Goal: among 11 crystals of four elements, one with a formation energy of -2.838 eV/atom, within 0.100 eV/atom. Candidates run one by one with MACE-MPA-0+D3(BJ) in MACE.

The table gives the mean nearest-neighbour distance of each candidate, taken from earlier calculations.

| candidate | mean nearest-neighbour distance (Å) |
|---|---|
| Sc2AlInN4 (Pmm2) | 2.16 |
| Ti2SnPbO6 (P4/mmm) | 2.13 |
| Hf2TiSiO8 (I-4m2) | 1.79 |
| In6Te2Se3S (Cm) | 2.66 |
| SiGe3Sn4O16 (Pmm2) | 1.90 |
| Y2AlIn2N5 (R-3m) | 2.29 |
| K2TaNbO6 (R3m) | 2.12 |
| CdGe2SnN4 (Cm) | 1.94 |
| ZrSnSe2S2 (Pm) | 2.59 |
| BaTi2PbO6 (P4/mmm) | 2.15 |
| BaSrTi2O6 (P4mm) | 2.09 |

Earlier results for crystals of four elements show that those with a larger mean nearest-neighbour distance mostly have a higher formation energy. This guides the choice. Run 1 is In6Te2Se3S, with formation energy at -0.428 eV/atom. This is too high, so a crystal with a smaller mean nearest-neighbour distance is taken next: Ti2SnPbO6, whose mean nearest-neighbour distance is 2.13 Å. It gives -2.454 eV/atom. Linear estimate from the last two results: mean nearest-neighbour distance about 2.03 Å. Closest remaining is BaSrTi2O6, at 2.09 Å, giving -3.354 eV/atom. That is too low, so the next candidate has a larger mean nearest-neighbour distance: K2TaNbO6, with 2.12 Å. It gives -2.774 eV/atom. This crystal meets the target of -2.838 eV/atom within tolerance. Search ends.